The target is a formation energy of -1.45 eV/atom, within 0.07 eV/atom, and the candidates are 11 crystals of four elements. Calculations with r2SCAN in the unnamed plane-wave code are run for one of them at a time.

The following table lists the volume per atom for each candidate, taken from earlier calculations.

| candidate | structure | volume per atom (Å³) |
|---|---|---|
| ZnCdSiS4 | Imma | 19.462 |
| Ca2AuBrO2 | R-3m | 19.830 |
| SiGeSn2O8 | Imm2 | 10.321 |
| Tl2CuAgTe4 | I-4 | 33.342 |
| Nb2Ag2N3F3 | C2 | 12.998 |
| HfNbV2N4 | P4/mmm | 10.362 |
| Cu3AgSO | R3m | 16.471 |
| Mg2Cd2HgTe5 | R3m | 34.709 |
| AlInCdO4 | R3m | 12.222 |
| K4CdAsP | R3m | 37.264 |
| Ca2AgAuSb4 | P-4m2 | 25.339 |

Among crystals of four elements, a larger volume per atom has mostly gone with a higher formation energy in earlier results. We use this to decide which candidate to try.

For Mg2Cd2HgTe5, the first candidate, the formation energy is -0.69 eV/atom. Since the value is too high, we pick a candidate with a smaller volume per atom. That is Ca2AgAuSb4, at 25.339 Å³, which yields -0.55 eV/atom. Ca2AgAuSb4 did not behave as the rule of thumb predicts, since its result moved away from the target. So the volume per atom is not everything, and we continue. Since the value is too high, we pick a candidate with a smaller volume per atom. That is AlInCdO4, at 12.222 Å³, which yields -2.12 eV/atom. A straight line through the last two results puts the target at a volume per atom of about 17.820 Å³. Of the remaining candidates, Cu3AgSO comes nearest (16.471 Å³), and it gives -0.31 eV/atom. The straight line through the two most recent results meets the target at a volume per atom near 13.795 Å³. So Nb2Ag2N3F3 is next, at 12.998 Å³, and it gives -1.42 eV/atom. So this is the crystal in question, and no further candidates need to be checked.